Calculations with PET-OMat-S in UPET locate the biaxial strain in the (100) plane that brings the mean nearest-neighbour distance of Mg2MnSe3 (Immm) to 2.725 Å, within 0.004 Å. Results are available solely for -1, 0, +1 and +2 %.

Initially, at 0 %, the value is 2.737 Å. The result is too high, and because stretching a crystal usually moves its atoms apart, the correction points toward −1 %. The run there gives 2.716 Å. The target of 2.725 Å lies between the results for the adjacent settings −1 % and 0 %, neither of which is within the tolerance. The search therefore ends without a match. The nearest result, 2.716 Å, belongs to −1 %, and linear interpolation places the target at about −0.6 %.